A density of 9.393 g/cm³, within 0.020 g/cm³, was sought for MoN (P6_3mc) by varying the biaxial strain in the (0001) plane. All runs were performed with PET-OMAD-S in UPET. Calculations can be performed only at the following settings: -1.5, -0.75, 0, +0.75 and +1.5 %.

At 0 %, the first calculation yielded 9.301 g/cm³. The result up to this point was too low. This, together with the fact that stretching a crystal usually lowers its density, led to -1.5 % being calculated next, and 9.482 g/cm³ was obtained. A straight line through the last two runs reaches the target at about -0.76 %. The nearest available setting, -0.75 %, gave 9.391 g/cm³. The target of 9.393 g/cm³ was thus met within the tolerance, and no further runs were made.

The calculations described above are collected in the table that follows, in the order in which they were made.

```
strain (%)  density (g/cm³)
0                     9.301
-1.5                  9.482
-0.75                 9.391
```